Pressure needed for the target shear modulus of ZnCu (CsCl type)

Goal: the pressure at which the shear modulus of ZnCu (CsCl type) reaches 33.4 GPa, within 0.5 GPa. Calculations with PET-OMAD-S in UPET answer this. Calculations can be run at 0, 2.5, 5 and 10 GPa and at no other settings.

The first run, at 5 GPa, gives 36.1 GPa.

The value is too high. With one run the direction is unknown, so we try 0 GPa, which gives 31.1 GPa.

A straight line through the last two results meets the target at about 2.3 GPa, so we run at the nearest available setting, 2.5 GPa, and get 33.6 GPa.

The result meets the target of 33.4 GPa within tolerance, and the search is complete.

Runs to date, in order of execution:

| pressure (GPa) | shear modulus (GPa) |
|---|---|
| 5 | 36.1 |
| 0 | 31.1 |
| 2.5 | 33.6 |